The question is which biaxial strain in the (0001) plane gives Al2O3 (R3m) a mean nearest-neighbour distance of 1.847 Å, to within 0.002 Å, and it is answered by PBE calculations in CP2K 2026.2. Here the available settings are -3, -2, -1 and 0 %, and results exist for no others.

A first calculation at 0 % yields 1.882 Å. The result up to now is too high. It is known that stretching a crystal usually moves its atoms apart, so the setting should be changed in that sense, and we therefore try -2 %, obtaining 1.860 Å. A linear estimate based on the last two runs gives about -3.2 %. The nearest possible setting, -3 %, yields 1.848 Å. The result agrees with 1.847 Å to within the tolerance, and no further runs are needed.